**Tuning the lattice parameter c of La2LuYO6 (P3m1) by pressure**

We search for the pressure at which the lattice parameter c of La2LuYO6 (P3m1) reaches 11.8964 Å within 0.0200 Å, computing each run with PBE in VASP. The setup permits runs at 0, 1.5, 3 and 6 GPa. No intermediate or further settings enter the calculation.

Starting at 0 GPa, we find 11.9401 Å.

The current value is too high. Since pressure usually shortens the lattice parameters, the search moves to 3 GPa, which gives 11.7738 Å.

Since the results at 0 GPa and 3 GPa bracket the target, we choose 1.5 GPa, which lies in between, and obtain 11.8556 Å.

Neither 0 GPa nor 1.5 GPa gives a result within the tolerance, although the target of 11.8964 Å lies between them and no setting exists in between. The closer of the two is 1.5 GPa with 11.8556 Å. Drawing a straight line between both results, we estimate 0.8 GPa.

All runs from this protocol appear below, in the order we carry them out.

| pressure (GPa) | c (Å) |
|---|---|
| 0 | 11.9401 |
| 3 | 11.7738 |
| 1.5 | 11.8556 |